The aim is to find, among 12 crystals that contain sulfur, a crystal whose minimum direct gap is within 0.1 eV of 4.1 eV. Each candidate is calculated in turn with HSE06 in VASP 6.6.1. Before the calculations, each structure was relaxed with r2SCAN+rVV10. For all candidates, the mean atomic mass is known beforehand and listed below.

```
candidate    structure  mean atomic mass (u)
TiPt2S6          P-31m                    70
Ni2P2Se3S3          R3                    51
InS               R-3m                    73
TiSn2Se4S2       P-3m1                    74
CS2               Pa-3                    25
Mo4Te6SeS         P3m1                   105
Pb4As2Te2S5       R-3m                   107
Mn2P2Se3S3          R3                    50
ScGe2BiS5          R3m                    62
Pb4P2Te2S5        R-3m                   100
Sn8TeS7             Cm                    81
Mo2TeS3           P3m1                    69
```

Previous results for crystals that contain sulfur link a higher mean atomic mass mostly to a smaller minimum direct gap, and the choice is based on this. Sn8TeS7 comes first and gives 1.3 eV. Too low. The next candidate has a lower mean atomic mass: CS2, at 25 u, gives 4.2 eV. It is thus the crystal sought, identified after two runs.